Biaxial strain in the (0001) plane as a control parameter for the density of CdSnO3 (R32)

The aim was to identify the biaxial strain in the (0001) plane at which CdSnO3 (R32) has a density of 6.973 g/cm³, within 0.020 g/cm³. To this end, r2SCAN calculations were carried out with the unnamed plane-wave code. Runs can be performed only at the settings -3, -1.5, 0, +1.5 and +3 %, and no intermediate values are accessible.

The first calculation, performed at -1.5 %, yielded 7.302 g/cm³. The value obtained so far was too high. Since stretching a crystal usually lowers its density, the search moved to 0 %, which gave 7.191 g/cm³. A linear estimate based on the last two results places the target near +2.9 %. The closest available setting is +3 %, at which 6.961 g/cm³ was obtained. The target of 6.973 g/cm³ is thus met within the tolerance, and the search was concluded after three runs.